SrSe (rock salt): setting the band gap by strain along [110] under uniaxial stress

The task: find the strain along [110] under uniaxial stress at which the band gap of SrSe (rock salt) comes to 2.54 eV, within 0.01 eV. The runs use r2SCAN+D3(BJ) in GPAW. For this search, the available settings are -2.4, -1.6, -0.8 and 0 %. Values in between cannot be calculated.

The first run, at 0 %, gives 2.65 eV.

The first run used the setting at one end of the range. Its result was too high. Only settings on one side remain, so −0.8 % comes next. It gives 2.62 eV.

Draw a straight line through the last two results. It hits the target at about −2.93 %. We run the nearest setting, −2.4 %, and get 2.54 eV.

It meets the tolerance. In total the search took three runs.